Which of 13 crystals of three elements has a formation energy of -1.7739 eV/atom, within 0.0900 eV/atom? We calculate the formation energy for one candidate at a time, with PBEsol in VASP 6.6.1.

Earlier work gives us the mean nearest-neighbour distance for all candidates. The table collects them.

| candidate | structure | mean nearest-neighbour distance (Å) |
|---|---|---|
| Co3Au3Ru2 | P4mm | 2.5564 |
| Si3Bi4O12 | I-43d | 1.7574 |
| In2BiSb | P-4m2 | 2.8537 |
| Sc3PbS4 | Pm-3m | 2.6855 |
| Al2CoCu | P4mm | 2.4443 |
| AlAgSe2 | Amm2 | 2.4371 |
| YCoIr4 | Cmmm | 2.5690 |
| Mg10ZnPb | P-62m | 3.0644 |
| Y4As2S3 | P-6m2 | 2.7168 |
| CoNiW2 | Pmmm | 2.6167 |
| MnZnTe2 | Cm | 2.6314 |
| GaInO3 | R-3c | 1.9985 |
| AlPO4 | Pnma | 1.5830 |

Among crystals of three elements, a larger mean nearest-neighbour distance mostly goes with a higher formation energy, as earlier results show. This guides our next pick.

Candidate one is AlAgSe2. The calculation gives -0.4427 eV/atom. We need a lower value, so we move to a smaller mean nearest-neighbour distance. Si3Bi4O12 has 1.7574 Å and gives -2.1077 eV/atom. Fit a straight line to the last two results. The target sits at a mean nearest-neighbour distance of about 1.8937 Å. GaInO3, with 1.9985 Å, is the best match left and yields -1.7117 eV/atom. So this crystal is the one we want. The search ends.